Locating a target maximum zone-centre phonon frequency without LO shift among crystals that contain antimony

Using MACE-MPA-0+D3(BJ) in MACE, candidates from 16 crystals that contain antimony are calculated one after another to find a maximum zone-centre phonon frequency without LO shift of 916.44 cm⁻¹, within 30.00 cm⁻¹.

Each candidate's bulk modulus, known from earlier calculations, appears in the following table.

| candidate | bulk modulus (GPa) |
|---|---|
| TaSbO5 (Pmmm) | 184.42 |
| Ga2In2SbAs3 (Pm) | 57.01 |
| Bi5SbTe8Se (Cm) | 37.42 |
| Li2TaSbO6 (R3) | 81.78 |
| Al2InSbAs2 (Cm) | 66.00 |
| Sb2Te2S (R3m) | 47.16 |
| GaBSbP (P3m1) | 81.56 |
| Bi4Sb2Se3 (P-3m1) | 40.51 |
| LiSbSe2 (Cm) | 38.78 |
| Ga6SbAsP4 (Cm) | 79.01 |
| K2Hg2SbP (P-6m2) | 28.78 |
| Al3SbAs2 (Pm) | 76.72 |
| GeSnSb4Te8 (Cm) | 40.79 |
| Al3SbAs2 (Imm2) | 77.29 |
| Ta3SbO10 (Pm) | 193.27 |
| TaSbO4 (Cmmm) | 157.55 |

Earlier results for crystals that contain antimony show that those with a higher bulk modulus mostly have a higher maximum zone-centre phonon frequency without LO shift, and this guides the choice.

The search opens with K2Hg2SbP, which gives 178.56 cm⁻¹. This is too low, so a crystal with a higher bulk modulus is next: TaSbO5, with 184.42 GPa. It gives 912.26 cm⁻¹. With this result, the crystal sought has been found.